**Determination of the biaxial strain in the (001) plane yielding a specified in-plane stress for CoNiSi2 (Pmc2_1)**

Calculations with PBEsol in VASP were used to find the biaxial strain in the (001) plane at which CoNiSi2 (Pmc2_1) attains an in-plane stress of 1.4 GPa, within 0.3 GPa. Only the values -1, -0.5, +0.5 and +1 % can be sampled in the calculations.

The calculation at -0.5 %, the first of the series, gave -1.5 GPa. The result up to this point was too low. This, together with the fact that more stretching needs more tensile stress, led to +0.5 % being calculated next, and 1.5 GPa was obtained. With this, the target was reached to within the tolerance after two runs in total. Interpolation between the runs places exactly 1.4 GPa at about +0.467 %.